## Picking one of the crystals of two elements by its shear modulus

The task was to find a crystal with a shear modulus of 56.2 GPa, within 4.0 GPa, among 9 crystals of two elements. Calculations used PBEsol in SIESTA, one crystal after another. Each candidate had a mean nearest-neighbour distance from previous calculations. These values are listed below.

| candidate | structure | mean nearest-neighbour distance (Å) |
|---|---|---|
| Si2Ge | Imma | 2.38 |
| SnO2 | fluorite | 2.22 |
| WO3 | P6/mmm | 1.91 |
| Cu3Ge | Cu3Au type | 2.60 |
| TaN | rock salt | 2.19 |
| Na3Sb | P6_3/mmc | 3.11 |
| CdPt3 | Cu3Au type | 2.82 |
| InP | WC type | 2.79 |
| CsCl | rock salt | 3.40 |

Among crystals of two elements, a larger mean nearest-neighbour distance had mostly gone with a lower shear modulus in earlier results. We used this to choose.

We started with InP. It gave 25.5 GPa.

Too low. The next candidate needed a smaller mean nearest-neighbour distance. Si2Ge had 2.38 Å and gave 57.5 GPa.

This crystal met the target of 56.2 GPa. The search ended.